Calculations with PET-OMAD-S, performed with UPET 0.3.1, are used to establish at which biaxial strain in the (0001) plane the mean nearest-neighbour distance of TaW4CN4 (P-6m2) comes to 2.1924 Å within 0.0010 Å. The settings open to calculation are restricted to 0, +1, +2 and +3 %.

At 0 %, the first run yields 2.1794 Å. Because the current result is too low and stretching a crystal usually moves its atoms apart, the search proceeds to +2 %. The value found there is 2.1919 Å. With this result the target of 2.1924 Å is reached within the tolerance, and the search is ended.